For Si2GeC (P3m1), I need the strain along [0001] under uniaxial stress that brings the density to 3.823 g/cm³, within 0.005 g/cm³. The runs use LAK in VASP 6.6.1. Runs are possible at -3.6, -2.4, -1.2 and 0 % only.

Starting point -1.2 %. Result: 3.765 g/cm³. So far the result is too low. I know that stretching a crystal usually lowers its density. That points to -2.4 %, and there I got 3.796 g/cm³. Drawing a straight line through the last two results, I expect the target at about -3.4 %. At -3.6 %, the nearest setting, the result is 3.825 g/cm³. That is within the tolerance, so I stop here.